At which biaxial strain in the (0001) plane does the Fermi velocity of EuSnN2 (P3m1) reach 1.574 ×10⁵ m/s, within 0.007 ×10⁵ m/s? To answer this, we ran r2SCAN calculations in VASP. The crystal structures were relaxed with PBE before these calculations. Runs exist for -0.8, 0, +0.8 and +1.6 % and for no other settings.

The first run, at +0.8 %, gives 1.535 ×10⁵ m/s. That is too low, and one run doesn't show which way to go, so a second run follows at -0.8 %. It gives 1.441 ×10⁵ m/s. The last two points, joined by a straight line, hit the target at about +1.46 %. At +1.6 %, the nearest setting on offer, the result is 1.573 ×10⁵ m/s. This is close enough to the target of 1.574 ×10⁵ m/s, and the search ends after three runs.